Selecting among crystals that contain gallium a crystal with a chosen formation energy

The task is to find, among 12 crystals that contain gallium, a crystal whose formation energy is -0.287 eV/atom, allowing a deviation of 0.040 eV/atom. We calculate the candidates one after another with PBE in VASP 6.6.1.

We start from earlier calculations, which provide the volume per atom of each candidate. The following table summarizes them.

| candidate | volume per atom (Å³) |
|---|---|
| LiGa6Pd (P4/mmm) | 18.9 |
| GaIn2Sb2P (Imm2) | 30.7 |
| GaAgO2 (I-42d) | 14.1 |
| Al2GaSb2As (P3m1) | 27.9 |
| HoGa8Ni4 (I4/mmm) | 14.6 |
| AlGaCu2O4 (Pnnm) | 10.8 |
| TbGa2Co3 (P6/mmm) | 14.9 |
| AlGa3Sb4 (P-4m2) | 30.0 |
| BaGa4Au3 (P4/mmm) | 22.3 |
| Al4GaSb5 (I-4) | 30.2 |
| Ga5Co2Ru3 (R-3m) | 13.2 |
| Ga2InP3 (P6_3mc) | 22.7 |

Within crystals that contain gallium, earlier results show that the formation energy is mostly higher when the volume per atom is larger. This observation guides the choice that follows.

A first calculation is made for BaGa4Au3. The result is -0.473 eV/atom. The result lies below the target. We therefore turn to Al2GaSb2As, which has a larger volume per atom of 27.9 Å³, and obtain -0.231 eV/atom. Since the value is too high, the next candidate should have a smaller volume per atom. We take Ga2InP3 (22.7 Å³) and find -0.319 eV/atom. The value of -0.319 eV/atom for Ga2InP3 lies within the tolerance, so no further candidates need to be calculated. The search took three runs.